The longitudinal speed of sound of 12 crystals that contain silicon is calculated one candidate at a time, with PET-OMat-S in UPET 0.3.1, until one reaches 5.161 km/s within 0.100 km/s. The volume per atom of each candidate, known from earlier calculations, is listed below.

| candidate | volume per atom (Å³) |
|---|---|
| VNiSi (half-Heusler) | 13.636 |
| TiNbSi2 (Immm) | 15.373 |
| SiGe2SnS8 (C2) | 25.701 |
| Si4GeC5 (I-4) | 10.798 |
| VFeSi (half-Heusler) | 13.577 |
| SiSn (C2/m) | 27.633 |
| IrRu3Si4 (Pm) | 13.732 |
| ZrFe3Mo3Si6 (Cmm2) | 14.348 |
| Ga4Si2SeS (I-4) | 23.131 |
| Mn2ReSi (Heusler) | 11.915 |
| FeNiSi2 (P2_1) | 11.040 |
| TiNbCoSi2 (I-4m2) | 14.548 |

For crystals that contain silicon, earlier results link a larger volume per atom to a lower longitudinal speed of sound in most cases. The choice follows this rule. The search starts with TiNbCoSi2, which gives 6.685 km/s. The value lies above the target, so Ga4Si2SeS is chosen for its larger volume per atom, 23.131 Å³. It yields 5.138 km/s. That is close enough to the target, and this crystal is the one looked for.